At which biaxial strain in the (001) plane does the minimum optical phonon frequency of TaIr3 (Cu3Au type) reach 123 cm⁻¹, within 1 cm⁻¹? You answer this with r2SCAN calculations in VASP. You can run the calculation only at 0, +0.75, +1.5 and +2.25 %.

The search begins at 0 %, which gives 125 cm⁻¹. The first value is too high, and the setting behind it already lies at the edge of the range. The remaining candidates all lie on one side, and +1.5 % comes next. It yields 112 cm⁻¹. You now know the target lies between 0 % and +1.5 %. A run at +0.75 % gives 119 cm⁻¹. The target of 123 cm⁻¹ lies between the results for 0 % and +0.75 %, which are neighbours among the available settings. Neither result falls within the tolerance, so the search ends without a match. The closest is 0 % with 125 cm⁻¹, and linear interpolation puts the target at about +0.25 %.